The minimum direct gap of ZrHf2TiO8 (C2/m) was calculated with VASP at the DD-r2SCANH level for several values of the biaxial strain in the (001) plane, until a value of 4.561 eV was reached within 0.005 eV. The atomic positions and cell parameters had been optimized with HSE06 before these calculations were performed. Runs can be performed only at the settings 0, +0.5, +1 and +1.5 %, and no intermediate values are accessible.

The search was started at +0.5 %, where 4.591 eV was found. A second run at 0 % was made to determine the direction, since the first value was too high. It yielded 4.633 eV. A linear estimate from the previous two runs suggests +0.86 %. Accordingly, +1 % was chosen as the nearest available setting, yielding 4.564 eV. Agreement within the tolerance was thereby reached after three runs, and the search was ended.